At which biaxial strain in the (0001) plane does the strain normal to the plane of Hf2Ti3C2N3 (R3m) come to 1.49 %, within 0.10 %? Calculations with PBE in VASP 6.6.1 answer this. Runs are available only at the following settings: -2.4, -1.2, +1.2 and +2.4 %.

The first calculation is done at +1.2 % and comes out at −0.65 %. At this point the value is too low. We know that a crystal that is stretched in a plane usually gets thinner across it. Following that, the next choice is −2.4 %, and the result is 1.42 %. That is within the tolerance, so the search ends here.